The question is which of 14 crystals of four elements has a band gap of 5.27 eV, within 0.10 eV. I calculated the band gap with PBE0@PBE in GPAW, one candidate at a time. The crystal structures were relaxed beforehand with a different method, PBE+D3(BJ).

These are the candidates, along with their mean atomic mass, which is already known:

| candidate | structure | mean atomic mass (u) |
|---|---|---|
| RbNaI2O8 | R3m | 40.85 |
| Sb2TeSI2 | Pmn2_1 | 109.50 |
| PtSnSe2S2 | P2/m | 89.31 |
| Bi2Sb2Te5S | Pm | 133.15 |
| AgAuICl | Pmm2 | 116.80 |
| LuAgH2F2 | R3m | 53.81 |
| InAuP2O6 | C2 | 46.97 |
| Ga4TeSe2S | P2/m | 74.56 |
| CaMgPBr | R3m | 43.82 |
| WMo3Se3S5 | Pm | 72.41 |
| Bi2Sb2Se3S3 | Cm | 99.46 |
| PtSn2Se4S2 | Cm | 90.28 |
| Sb2SeSI2 | Pmn2_1 | 101.39 |
| ZrHf3Se2S6 | Cm | 81.42 |

The earlier results for crystals of four elements point to a trend: a higher mean atomic mass mostly goes along with a smaller band gap. That's what guides the choice here.

PtSn2Se4S2 comes first, at 1.28 eV. Since the result is below the target, I picked a crystal with a lower mean atomic mass, RbNaI2O8 with 40.85 u, and got 5.21 eV. This crystal fits 5.27 eV, which means the search is over after two runs.